From 10 oxygen vacancies in crystals that contain oxygen, find one with a defect formation energy of 5.0 eV, to within 0.1 eV. Candidates are calculated singly with PBEsol in Quantum ESPRESSO.

From earlier calculations, the candidates have the maximum shifts of a host atom shown in the table.

```
candidate,crystal structure,defect,max. shift of a host atom (Å)
CrO2,P4_2/mnm,"O vacancy, cell of 23 atoms",0.27
LaOF,P4/nmm,"O vacancy, cell of 23 atoms",0.03
BaTiO3,cubic perovskite,"O vacancy, cell of 34 atoms",0.23
SiGeO4,Cmmm,"O vacancy (next to 1 Ge and 2 Si), +2% biaxial strain in the (001) plane, cell of 23 atoms",0.73
Ti2SO,Imm2,"O vacancy, cell of 31 atoms",0.12
ZrHf2TiO8,Pm,"O vacancy (next to 2 Hf and 1 Ti), cell of 23 atoms",0.14
SiO2,C2,"O vacancy (site 5 of 5), cell of 35 atoms",0.23
LaIO,P4/nmm,"O vacancy, cell of 23 atoms",0.07
TiGeO4,I4_1/a,"O vacancy, cell of 23 atoms",0.38
MgZn4O5,Cm,"O vacancy (site 1 of 5), cell of 29 atoms",0.23
```

Earlier results for oxygen vacancies in crystals that contain oxygen show that those with a larger maximum shift of a host atom mostly have a lower defect formation energy. This guides the choice of the next candidate.

The first candidate is the O vacancy in CrO2, with a defect formation energy of 3.4 eV. Since the value is too low, the search moves to a smaller maximum shift of a host atom. The choice is the O vacancy in LaOF (0.03 Å), which gives 7.0 eV. By a linear estimate from the last two results, the target lies at a maximum shift of a host atom near 0.16 Å. Closest among the rest is the O vacancy in ZrHf2TiO8, at 0.14 Å, which gives 5.4 eV. The result lies above the target, so the O vacancy in BaTiO3, whose maximum shift of a host atom is larger at 0.23 Å, is tried. It gives 5.0 eV. Since this result meets the target within the tolerance, this crystal is the answer.